**A search of crystals of two elements for a given elastic constant C44**

Given 14 crystals of two elements, we look for one whose elastic constant C44 equals 57.41 GPa within 7.00 GPa, calculating candidates one by one with WC in GPAW 26.7.0. Earlier calculations give the following values of mean nearest-neighbour distance for the candidates.

| candidate | structure | mean nearest-neighbour distance (Å) |
|---|---|---|
| HfZn | CsCl type | 2.825 |
| Mg2C | antifluorite | 2.350 |
| NbZn3 | Cu3Au type | 2.744 |
| BP | zinc blende | 1.959 |
| Mg2Pb | antifluorite | 2.955 |
| HgTe | zinc blende | 2.822 |
| WO3 | ReO3 type | 1.901 |
| ZnAg | CsCl type | 2.703 |
| NbP | I4_1md | 2.521 |
| LaTe | rock salt | 3.198 |
| ZnIn | CsCl type | 2.975 |
| ZnO | rock salt | 2.133 |
| CdSe | zinc blende | 2.631 |
| Be2C | antifluorite | 1.877 |

For crystals of two elements, earlier results indicate that the elastic constant C44 is mostly lower where the mean nearest-neighbour distance is larger. The choice of candidates follows this trend. We begin with ZnO and obtain 85.42 GPa. This result is too high. A crystal with a larger mean nearest-neighbour distance is tried next. That is Mg2C, with a mean nearest-neighbour distance of 2.350 Å. It gives 56.62 GPa. This is the required crystal. The search took two runs.